Search for Si4GeSnN8 (Pm): at what strain along [001] under uniaxial stress is the transverse strain equal to -0.7 %, within 0.1 %? Each run is a GFN1-xTB calculation in tblite. Runs are available only at -3, -1.5, +1.5 and +3 %.

At -1.5 %, the first run gives 0.4 %. The value so far is too high. Since a crystal that is stretched in one direction usually shrinks across it, the next setting is +3 %. It gives -0.7 %. This is within the tolerance. The search ends.